I look for the strain along [11-20] under uniaxial stress that gives NbMoS4 (P-6m2) a density of 4.869 g/cm³, within 0.005 g/cm³. Method: PBE+D3(BJ), run in VASP 6.6.1. Runs are possible at -1.5, -0.75, 0, +0.75 and +1.5 % only.

Starting point 0 %. Result: 4.895 g/cm³. So far the result is too high. I know that stretching a crystal usually lowers its density. That points to +1.5 %, and there I got 4.850 g/cm³. The last two points, joined by a straight line, put the target near +0.87 %. Closest available: +0.75 %. It gives 4.872 g/cm³. That is within the tolerance, so I stop here.

All runs described above are listed below in the order I made them.

```json
[
  {"strain (%)": 0, "density (g/cm³)": 4.895},
  {"strain (%)": 1.5, "density (g/cm³)": 4.850},
  {"strain (%)": 0.75, "density (g/cm³)": 4.872}
]
```